### Finding the pressure that gives ScAgO3 (P6_3cm) a target density

At what pressure does ScAgO3 (P6_3cm) reach a density of 5.58 g/cm³, to within 0.01 g/cm³? To find out, we run TPSS calculations in VASP 6.6.1 at several settings. You can choose from 0, 2, 4 and 8 GPa. Other settings cannot be run.

The first run, at 0 GPa, gives 5.33 g/cm³. We know that pressure raises the density. With the current value too low, the workflow steps to 4 GPa and obtains 5.46 g/cm³. Going by a straight line through the two latest results, the target should be at roughly 7.7 GPa. So we take 8 GPa, the nearest available, and obtain 5.58 g/cm³. That is close enough to 5.58 g/cm³, and the search ends after three runs.